This section determines the strain along [001] under uniaxial stress at which the mean nearest-neighbour distance of Ta2Nb4AsP5 (Imm2) reaches 2.5494 Å, within 0.0005 Å. The answer is obtained from r2SCAN calculations in VASP 6.6.1. The available runs are restricted to the settings 0, +1, +2 and +3 %.

Starting at +3 %, the calculation returns 2.5515 Å. As the current value is too high and stretching a crystal usually moves its atoms apart, the search moves to +1 %. The result there is 2.5459 Å. From the last two runs, a linear estimate puts the target at approximately +2.2 %. The next run is therefore at +2 %, the nearest setting available, and gives 2.5491 Å. This meets the target within the tolerance, and the search is concluded.